Finding the strain along [110] under uniaxial stress that gives LaC2 (I4/mmm) a chosen Drude plasma energy

Goal: find the strain along [110] under uniaxial stress at which the Drude plasma energy of LaC2 (I4/mmm) equals 5.805 eV to within 0.005 eV. Method: PBEsol calculations in VASP. Runs can be done at -1, 0, +1 and +2 %, and at no other setting.

At -1 %, the first run gives 5.872 eV. The result of the first run, made at the edge of the range of settings, was above the target. This leaves settings on one side only. Of these, +1 % is run next, with the result 5.803 eV. The result meets the target of 5.805 eV within the tolerance. The search stops here.